How the pressure controls the band gap of ScAuCl4 (C2/m)

In this exercise we ask at which pressure the band gap of ScAuCl4 (C2/m) reaches 2.626 eV, within 0.030 eV. We answer the question with GLLB-SC calculations in GPAW 26.7.0. The structures entering these calculations come from an earlier relaxation with PBE+D3(BJ). For this task, the runs have been set up at 0, 1.5, 3 and 6 GPa and at no other settings.

We begin with a run at 0 GPa, which gives 3.001 eV. Since the first run already sat at an end of the range and came out too high, the search can only move the other way. 3 GPa gives 2.643 eV. This meets the target of 2.626 eV within the tolerance, and the search is complete.